Among 14 crystals of two elements, the aim was to find one whose Debye temperature is 394 K, give or take 20 K. Each candidate was calculated in turn with PBEsol, using the unnamed code. The table below gives the mean nearest-neighbour distance for each candidate, taken from earlier calculations.

\begin{tabular}{lr}
\hline
candidate & mean nearest-neighbour distance (Å) \\
\hline
Ta2Re3 (R-3m) & 2.7166 \\
Zr6C5 (C2/m) & 2.2581 \\
LaCd (CsCl type) & 3.3451 \\
Ti5Cu3 (P4/mmm) & 2.6671 \\
Si5Ge3 (P-43m) & 2.3748 \\
CuRu3 (P4/mmm) & 2.6189 \\
Ga2Ru (Fddd) & 2.5525 \\
TaRu (P4/mmm) & 2.7287 \\
In2Te5 (I4/m) & 2.8544 \\
Al3Fe4 (I4/mmm) & 2.4575 \\
NbMo (Cmme) & 2.7094 \\
ZrAg (P4/nmm) & 2.8779 \\
HfC (rock salt) & 2.3034 \\
ReW3 (P2/m) & 2.7070 \\
\hline
\end{tabular}

Within crystals of two elements, earlier results point to a lower Debye temperature for those with a larger mean nearest-neighbour distance in most cases, so I used that as a guide. The first candidate was Al3Fe4, with a Debye temperature of 491 K. With the result too high, I turned to Ti5Cu3, which has a larger mean nearest-neighbour distance (2.6671 Å), and obtained 398 K. This crystal fits the target, so no further candidates needed checking.